### Share of S replaced by Se as a control on the maximum zone-centre vibration frequency of WS2 (R3m)

We ask at which share of S replaced by Se the maximum zone-centre vibration frequency of WS2 (R3m) reaches 445 cm⁻¹, within 2 cm⁻¹, and answer with GFN1-xTB calculations in tblite. The answer has to come from a fixed set of settings, because runs are possible only at 0, 25, 50 and 75 %.

At 75 %, our first run yields 397 cm⁻¹.

Our first choice is the setting at one end of the range, and the result is too low. Only one side is left to search. We continue with 50 %, which gives 424 cm⁻¹.

We fit a straight line to the last two runs and read off about 31 %. The run at 25 %, nearest to that, gives 433 cm⁻¹.

That brings us closer without reaching the target. We go further, to 0 %, which gives 445 cm⁻¹.

This is within the tolerance, so the search stops here.